# Finding the right biaxial strain in the (0001) plane for a chosen density in Hf2S (P6_3/mmc)

We look for the biaxial strain in the (0001) plane that gives Hf2S (P6_3/mmc) a density of 11.37 g/cm³, within 0.02 g/cm³. Each run is a PBE calculation in Quantum ESPRESSO. Runs were possible at a fixed set of settings only. These were -2.4, -1.6, -0.8 and 0 %.

The search begins at 0 %, with a result of 11.02 g/cm³. The search tries −0.8 % next and gets 11.13 g/cm³. The reason for this choice is simple. The value was too low, and stretching a crystal usually lowers its density. A linear estimate from the last two results points to about −2.55 %. We run the closest setting, −2.4 %, and get 11.37 g/cm³. That meets the target of 11.37 g/cm³, so the search is over.